At which pressure does the mean nearest-neighbour distance of Cs2NaLaCl6 (P4/mmm) come to 2.790 Å, within 0.010 Å? Calculations with PBEsol in GPAW 26.7.0 answer this. At present, the runs are limited to 0, 2, 4, 6 and 8 GPa.

First, at 0 GPa: 2.947 Å.

It is known that pressure usually brings the atoms closer together. With the current value too high, the next setting is 4 GPa, and it gives 2.796 Å. That result is close enough to 2.790 Å, and the search stops after two runs.